Matching a required minimum direct gap within crystals that contain sulfur

Which of 11 crystals that contain sulfur has a minimum direct gap of 2.488 eV within 0.080 eV? Candidates are calculated one at a time with PBE in Quantum ESPRESSO. Structures: relaxed in advance with r2SCAN, not with the method used for these values.

For guidance, the already known mean atomic mass of the candidates is tabulated below.

| candidate | structure | mean atomic mass (u) |
|---|---|---|
| Na2S | antifluorite | 26 |
| K2Y2S3O | Pm | 46 |
| YSF | R-3m | 47 |
| Ge2SnS2O4 | P1 | 44 |
| Pb6SeS5 | C2/m | 124 |
| TaNbS5 | P2_1/m | 62 |
| Zn2Pb3Se2S3 | Cm | 101 |
| Sn6Pb2Te2Se5S | Pm | 113 |
| PdPbS2 | Imma | 94 |
| Rb2Y2S3O | Pm | 58 |
| K2Hg3Ge2S8 | C2 | 72 |

For crystals that contain sulfur, earlier results show that those with a higher mean atomic mass mostly have a smaller minimum direct gap. The next candidate is chosen on this basis. The first candidate is TaNbS5, with a minimum direct gap of 0.973 eV. To raise the value, a crystal with a lower mean atomic mass is taken: Ge2SnS2O4, at 44 u. Its result is 1.841 eV. A straight line through the last two results places the target at a mean atomic mass of about 31 u. Of the remaining candidates, Na2S is nearest, at 26 u, and gives 2.522 eV. This is the crystal sought, and the search ends.